This search targets a volume per atom of 24.8 Å³, within 0.1 Å³, for PdBiSe (P2_13), varying the share of Se replaced by Te. All runs use r2SCAN in VASP 6.6.1. Runs can be performed at 0, 25, 50, 75 and 100 %, and at no other setting.

Starting at 50 %, the calculation returns 24.2 Å³. Too low so far. The direction cannot be inferred from a single run, so the next run is at 0 %, with a result of 22.9 Å³. A linear estimate based on the last two runs points to about 73 %, and the nearest available setting, 75 %, yields 24.8 Å³. This is within the tolerance, and the search was stopped after three runs.